### Search over pressure for a set density of NiCu2Ag3Sn2 (R3m)

The question is which pressure brings the density of NiCu2Ag3Sn2 (R3m) to 10.813 g/cm³, within 0.050 g/cm³. Calculations with PBEsol in VASP answer it. Runs are possible only at 0, 4, 8, 12 and 16 GPa.

Run one is at 0 GPa. It gives 9.777 g/cm³. The value so far is too low. It is known that pressure raises the density. This points to 8 GPa. The run there gave 10.362 g/cm³. A straight line through the last two runs reaches the target near 14.2 GPa. The nearest available setting is 16 GPa. It gives 10.836 g/cm³. The value falls inside the tolerance. The search took three runs in all.

The runs are collected below. They are listed in the order they were carried out.

```
pressure (GPa)  density (g/cm³)
0                         9.777
8                        10.362
16                       10.836
```